**Crystals of two elements screened for a given mean nearest-neighbour distance**

This page records a search among 11 crystals of two elements for a mean nearest-neighbour distance of 2.16 Å, within 0.03 Å. Each candidate is calculated in turn with PBEsol in the unnamed plane-wave code. The table below gives the known mean atomic mass of every candidate.

| candidate | structure | mean atomic mass (u) |
|---|---|---|
| AlAg | P4/nmm | 67.4 |
| RhW | WC type | 143.4 |
| IrRu5 | R32 | 116.3 |
| Na2O | Pn-3m | 20.7 |
| Sn3O4 | P4_2/mbc | 60.0 |
| CuP2 | P2_1/c | 41.8 |
| TiPt8 | I4/mmm | 178.7 |
| HfO2 | Pca2_1 | 70.2 |
| MnSi | P2_13 | 41.5 |
| AgAu3 | Cu3Au type | 174.7 |
| AlNi7 | I4/mmm | 54.7 |

Previous calculations on crystals of two elements mostly show a larger mean nearest-neighbour distance for those with a higher mean atomic mass. The search was guided accordingly. First, IrRu5 is tried, giving 2.64 Å. Since the value is too high, a lower mean atomic mass is looked for. Na2O (20.7 u) is chosen and gives 2.16 Å. The target of 2.16 Å is met within the tolerance, so this crystal is the one that was looked for.